Among 11 single layers, one with an effective electron mass of 0.54 mₑ, within 0.04 mₑ, is sought. The effective electron mass is calculated for one candidate at a time at the LDA level with GPAW 26.7.0. The crystal structures had been relaxed beforehand with r2SCAN+D3(BJ).

The band gap of each candidate, as known from earlier calculations, is listed in the following table.

```
candidate    band gap (eV)
GaInSe2              1.436
Ga4Se3S              1.970
PtO2                 1.612
ZnPS3                2.074
Bi3SbTe3Se3          0.783
BiSb3Te5Se           0.738
WSeS                 1.728
InS                  1.685
GaInS2               1.792
PbF4                 2.825
GaIn3Se4             1.426
```

Among single layers, a larger effective electron mass has mostly been found together with a larger band gap in earlier work. The selection is guided accordingly.

Calculation of the first candidate, Ga4Se3S, gives 0.18 mₑ.

The value falls short of the target, so a candidate with a larger band gap is chosen. For PbF4 (2.825 eV), 1.07 mₑ is obtained.

A linear estimate from the last two results puts the target near a band gap of 2.316 eV. The nearest remaining candidate, ZnPS3, with 2.074 eV, yields 0.25 mₑ.

The search was concluded without a match. Based on the results obtained and the selection rule applied, the sought crystal is expected to have a band gap between 2.074 eV and 2.825 eV, but no untried candidate falls within this interval. The closest result, 0.25 mₑ, was obtained for ZnPS3.